### Exercise: the biaxial strain in the (001) plane that gives VWO5 (Pmn2_1) a chosen strain normal to the plane

Find the biaxial strain in the (001) plane at which VWO5 (Pmn2_1) has a strain normal to the plane of −1.81 %, within 0.20 %. The runs use PBEsol in VASP. Only the settings -2.4, -1.2, +1.2 and +2.4 % can be used for runs.

Run 1, at −2.4 %, gives 2.57 %. With the value too high and given that a crystal that is stretched in a plane usually gets thinner across it, the search moves to −1.2 %. Result: 1.44 %. By a straight line through the last two runs, the target lies at about +2.3 %. Running +2.4 %, the closest available, yields −1.77 %. This meets the target: at +2.4 % the value is −1.77 %, after three runs.

The runs are listed below in the order in which they were made.

| strain (%) | normal strain (%) |
|---|---|
| −2.4 | 2.57 |
| −1.2 | 1.44 |
| 2.4 | −1.77 |